Using SevenNet-l3i5 in SevenNet, candidates from 14 crystals of space group Pm are calculated one after the other until one has a transverse speed of sound within 0.06 km/s of 1.85 km/s.

Previous calculations give these volumes per atom for the candidates.

```
candidate     volume per atom (Å³)
Mg3CdCu2Te6                  32.00
Sr2CaMgC4O12                 12.15
Al4PN3                       12.52
TiV3Co3PdSi4                 12.87
Cu9Ag3Sn4                    15.72
Al4CoNiPt2                   13.46
Co5Pd3                       12.84
Pd2PtIrSi4                   15.02
NiPd3Ir2Si3                  13.85
ZrHfSn2O8                    12.18
Ni2PdPtGe4                   15.14
Ca2ZrSnO6                    14.27
Si3Ge11Sn2                   24.50
Ta2Nb4HgSn                   18.91
```

For crystals of space group Pm, past results show a larger volume per atom usually together with a lower transverse speed of sound. Candidates are picked accordingly.

For Pd2PtIrSi4, the first candidate, the calculated transverse speed of sound is 1.96 km/s.

The result lies above the target, so the search moves to a larger volume per atom. Cu9Ag3Sn4, at 15.72 Å³, gives 1.37 km/s.

Since this falls short, a candidate with a smaller volume per atom is chosen: Ni2PdPtGe4 (15.14 Å³), which returns 1.91 km/s.

That matches the target within tolerance, and the search ends with this crystal.